Calculations with MACE-MPA-0 in MACE seek the strain along [001] under uniaxial stress at which the uniaxial stress of AlFe (CsCl type) equals -1.458 GPa, within 0.200 GPa. Calculations are available only at -2, -1, +1 and +2 %.

The first run is made at +1 %. The result is 1.037 GPa.

The result so far was too high. Since more stretching needs more tensile stress, the next run used -2 %. It gave -3.120 GPa.

By a linear estimate, the target lies at about -0.8 %. The run is made at -1 %, the nearest possible setting. It yields -1.392 GPa.

This is close enough to the target. The search took three runs in all.